**Control of minimum direct gap in HfTiSi2C4 (P3m1) by biaxial strain in the (0001) plane**

We seek the biaxial strain in the (0001) plane for which the calculated minimum direct gap of HfTiSi2C4 (P3m1) equals 1.624 eV within 0.010 eV. All runs use G0W0@PBE in VASP 6.6.1. The structures were not relaxed with the method used here but were obtained earlier with PBE. The admissible settings are -3, -1.5, 0, +1.5 and +3 %, and no values between them are computed.

Starting at 0 %, the calculation gives 1.548 eV. The value is too low. To learn which way it moves, a second run is made at +3 %, and the result is 1.657 eV. From a linear estimate based on the last two runs, the target should be reached at roughly +2.1 %. The nearest available setting is +1.5 %, so the next run is made there. It gives 1.603 eV. Results for the neighbouring settings +1.5 % and +3 % enclose the target of 1.624 eV, but no available setting lies within the tolerance. The best result is that of +1.5 %: 1.603 eV. A linear estimate places the target at about +2.1 %.